This entry tracks the search for the strain along [100] under uniaxial stress that brings the density of Co5NiIr2 (C2/m) to 13.399 g/cm³, within 0.010 g/cm³, using PBEsol calculations in VASP. Keep in mind that results exist only at -1.6, -0.8, 0, +0.8 and +1.6 %.

We start at 0 %, which gives 13.347 g/cm³. The value so far is too low. Since stretching a crystal usually lowers its density, the next setting to try is -1.6 %, which gives 13.454 g/cm³. Going by a straight line through the last two runs, the target should be at about -0.78 %. Running at the nearest setting, -0.8 %, gives 13.401 g/cm³. That counts as a match for the target, and the search ends here after three runs.